# Biaxial strain in the (11-20) plane needed for a chosen density in MgZnTe2 (P3m1)

I look for the biaxial strain in the (11-20) plane that gives MgZnTe2 (P3m1) a density of 4.431 g/cm³, within 0.010 g/cm³. Method: PBEsol, run in VASP. My choice is limited to 0, +1.5, +3 and +4.5 %.

I start at 0 %. It gives 4.677 g/cm³.

I need to correct a value that is too high. Given that stretching a crystal usually lowers its density, the setting to try is +3 %. It yields 4.515 g/cm³.

Drawing a straight line through the last two results, I expect the target at about +4.6 %. At +4.5 %, the nearest setting, the result is 4.428 g/cm³.

This is close enough to 4.431 g/cm³. The search ends after three runs.

The table lists every run so far, in the order of execution.

```
strain (%),density (g/cm³)
0,4.677
3,4.515
4.5,4.428
```